Target: a band gap of 0.31 eV, within 0.06 eV. Candidates: 14 crystals that contain antimony. Each is calculated in turn with mBJ, using VASP 6.6.1. The geometries come from a prior relaxation with r2SCAN. The mean atomic mass of each candidate is already known:

```
candidate              mean atomic mass (u)
GeSb2S4 (I-4m2)                          63
Al8In2Sb5P5 (Cm)                         60
Al6Sb5P (Pm)                             67
Ge2Sb2Te5 (Cm)                          114
Na4HgSb2 (R-3m)                          77
K2CuSbCl6 (Fm-3m)                        48
Al3GaIn2Sb5As (Cm)                       89
Al2Ga2Sb3As (R3m)                        79
Ge2Sb2Te3Se2 (Cm)                       103
AlGa3SbAs3 (Cm)                          73
Al5In3Sb3As2P3 (Pm)                      68
Al12SbAs2P9 (Cm)                         36
Sn2Sb2Te3S2 (Cm)                        103
ScPdSb (half-Heusler)                    91
```

Earlier results for crystals that contain antimony show that those with a higher mean atomic mass mostly have a smaller band gap. This guides the choice.

The search starts with Al8In2Sb5P5, which gives 1.04 eV.

Since the value is too high, the next candidate has a higher mean atomic mass: Al3GaIn2Sb5As, with 89 u. Result: 0.90 eV.

The value exceeds the target, so the choice moves to a higher mean atomic mass. Ge2Sb2Te5 (114 u) gives 0.00 eV.

To raise the result, the next crystal has a lower mean atomic mass: Ge2Sb2Te3Se2, 103 u, giving 0.17 eV.

Drawing a straight line through the last two results gives a mean atomic mass of about 94 u. The closest remaining crystal is ScPdSb, at 91 u, with 0.30 eV.

That is the crystal we were looking for, found after five runs.